**A screen of crystals of space group Cm for a chosen band gap**

The task is to find, among 13 crystals of space group Cm, a crystal whose band gap is 1.51 eV, within 0.08 eV. Each candidate is calculated in turn with HSE06@PBE as implemented in GPAW 26.7.0. Prior to these calculations, the structures were relaxed with PBEsol.

For all candidates, the mean atomic mass is known in advance, as given in the following table.

| candidate | mean atomic mass (u) |
|---|---|
| Al5GaPN5 | 25.47 |
| Zn5SeS4 | 53.41 |
| Al4GaP5 | 33.25 |
| AlGa4InP6 | 50.54 |
| ZnCd4Se4S | 86.30 |
| CdZnS2 | 60.48 |
| AlInB3N5 | 24.43 |
| CaGe2Sn3O6 | 53.12 |
| Al2GaSb2P | 66.36 |
| Cd5HgSe3S3 | 91.31 |
| AlInB4N6 | 22.42 |
| YGa5N6 | 43.46 |
| Cd5PbTeSe3S2 | 99.82 |

Among crystals of space group Cm, a higher mean atomic mass has mostly gone together with a smaller band gap in earlier results, and the choice of candidates is guided by this.

For Al4GaP5, the first candidate, the band gap comes out as 2.29 eV. The value exceeds the target, so we turn to a higher mean atomic mass and calculate Zn5SeS4 (53.41 u), which yields 3.03 eV. The calculation for Zn5SeS4 does not follow the rule of thumb, since the result moves away from the target. Other factors besides the mean atomic mass matter, so we continue. Since the result is too high, the next candidate should have a higher mean atomic mass. We choose Cd5PbTeSe3S2, with 99.82 u, and obtain 1.38 eV. A linear estimate from the last two results places the target near a mean atomic mass of 96.16 u. The closest remaining candidate is Cd5HgSe3S3 (91.31 u), which yields 1.37 eV. With Cd5HgSe3S3, the value moves away from the target rather than toward it, showing that the mean atomic mass is not the only factor. The search goes on. With the result below the target, we continue with ZnCd4Se4S, whose mean atomic mass is lower at 86.30 u. It gives 1.55 eV. No further crystals need to be examined, since this one meets the target within the tolerance.